Which of 12 tellurium vacancies in crystals that contain selenium has a defect formation energy of 2.594 eV, within 0.040 eV? The defect formation energy is calculated for one candidate at a time, with rVV10 in the unnamed plane-wave code. Listed below, for each candidate, is the maximum shift of a host atom as obtained in earlier calculations.

```
candidate    crystal structure                                       defect  max. shift of a host atom (Å)
W2TeSe3                  P-3m1                 Te vacancy, cell of 35 atoms                           0.18
W3MoTe4Se4                  Pm   Te vacancy (site 1 of 4), cell of 23 atoms                           0.14
GeSb2Te2Se2                R3m   Te vacancy (6-fold site), cell of 27 atoms                           0.51
Mo2Te3Se                  P3m1   Te vacancy (site 2 of 3), cell of 23 atoms                           0.06
W4Te7Se                   P3m1   Te vacancy (site 6 of 7), cell of 35 atoms                           0.29
WTeSe                       Cm   Te vacancy (site 2 of 4), cell of 23 atoms                           0.15
V2Mo2Te7Se                P3m1   Te vacancy (site 6 of 7), cell of 35 atoms                           1.72
WMo3Te4Se4                P3m1   Te vacancy (site 3 of 4), cell of 35 atoms                           0.24
WMo3Te7Se                 P3m1   Te vacancy (site 7 of 7), cell of 35 atoms                           0.29
Sc2GeTe2Se2                R3m  Te vacancy (next to 3 Ge), cell of 27 atoms                           0.17
Mo2Te2SeS                   Cm   Te vacancy (site 4 of 4), cell of 23 atoms                           0.08
Mo4Te3Se3S2               P3m1   Te vacancy (site 1 of 3), cell of 35 atoms                           0.09
```

A trend known from earlier results for tellurium vacancies in crystals that contain selenium was used: a larger maximum shift of a host atom mostly goes with a lower defect formation energy.

First, the Te vacancy in GeSb2Te2Se2 is calculated, giving a defect formation energy of 1.526 eV.

A crystal with a smaller maximum shift of a host atom is required, as the last value is too low. The Te vacancy in Mo2Te3Se, whose maximum shift of a host atom is 0.06 Å, yields 2.598 eV.

The target 2.594 eV is thereby met, so this crystal was taken as the one looked for.